We looked for the share of Te replaced by Se at which the volume per atom of Bi2Te3 (R-3m) comes to 31.056 Å³, give or take 0.400 Å³. All runs were done with PET-OMat-S+D3(BJ) in UPET. The available runs cover 0, 33.3, 66.7, 83.3 and 100 %, and nothing in between or beyond.

We start at 83.3 %, which gives 29.271 Å³. That is too low, and one run doesn't show which way to go, so a second run follows at 100 %. It gives 28.350 Å³. Drawing a straight line through the last two results puts the target near 51 %. The nearest setting we can use is 66.7 %, with a result of 30.108 Å³. From the last two runs, a linear estimate gives roughly 49 %. The next run is at 33.3 %, the nearest available, and gives 32.092 Å³. This search has no setting that works. The target of 31.056 Å³ sits between the results for 33.3 % and 66.7 %, which are next to each other among the available settings, and neither is close enough. Of the two, 66.7 % comes nearest with 30.108 Å³. A linear interpolation gives about 51 % for the target.